# Search of crystals of space group R-3m that contain sulfur for a wanted density

To find a crystal among 10 crystals of space group R-3m that contain sulfur with a density of 5.587 g/cm³ (within 0.080 g/cm³), I calculated candidates one at a time using r2SCAN in the unnamed code.

Each candidate's mean atomic mass is already available and listed here.

| candidate | mean atomic mass (u) |
|---|---|
| Ba2TeS | 108.6 |
| BaCaS2 | 60.4 |
| MoS2 | 53.4 |
| MnS | 43.5 |
| LaAgS2 | 77.7 |
| Ba2SeS | 96.4 |
| Te2S3 | 70.3 |
| Ge2TeS | 76.2 |
| SbS | 76.9 |
| Mg2SO | 24.2 |

To pick the next candidate, it helps that earlier results for crystals of space group R-3m that contain sulfur show the density mostly rising with the mean atomic mass: a higher mean atomic mass tends to mean a higher density.

1. Starting with Ge2TeS, the result is 5.491 g/cm³.
2. The value falls short, so the choice falls on LaAgS2, which has a higher mean atomic mass of 77.7 u. It gives 5.540 g/cm³.

It falls within the tolerance, so the crystal has been found.